# Searching among crystals that contain tungsten for a chosen formation energy

Here we search 12 crystals that contain tungsten for a formation energy of -2.1995 eV/atom, allowing 0.0300 eV/atom. The calculations use PBEsol in GPAW and treat one candidate at a time. Before starting, it helps to recall the mean nearest-neighbour distance of the candidates, known from earlier calculations:

| candidate | structure | mean nearest-neighbour distance (Å) |
|---|---|---|
| VWO4 | P2_1 | 1.9240 |
| HfW3Si6Ge2 | Cm | 2.6253 |
| HfWN2 | P4/mmm | 2.2008 |
| NbW | Cmmm | 2.7692 |
| AlW | P3m1 | 2.7572 |
| WS3 | P4/ncc | 2.1951 |
| VWSi2Ge2 | Amm2 | 2.6084 |
| Ti2W3CN4 | P3m1 | 2.1365 |
| NbWSi4 | C2/m | 2.6337 |
| TiAlPtW | P4mm | 2.6786 |
| VW2 | I4/mmm | 2.6640 |
| TaW2C3 | P-6m2 | 2.1934 |

In earlier results for crystals that contain tungsten, crystals whose mean nearest-neighbour distance is larger mostly have a formation energy that is higher. This gives us a reasonable order in which to try the candidates.

The calculation for WS3 comes first and gives -0.3522 eV/atom. Since the value is too high, the next candidate should have a smaller mean nearest-neighbour distance. We take Ti2W3CN4, with 2.1365 Å, which gives -0.9303 eV/atom. From a linear estimate based on the last two runs, the target should lie at a mean nearest-neighbour distance near 2.0078 Å. The closest candidate left is VWO4, with 1.9240 Å. Its result is -2.2072 eV/atom. That matches the target of -2.1995 eV/atom, so this is the crystal we wanted, and the search is complete after three runs.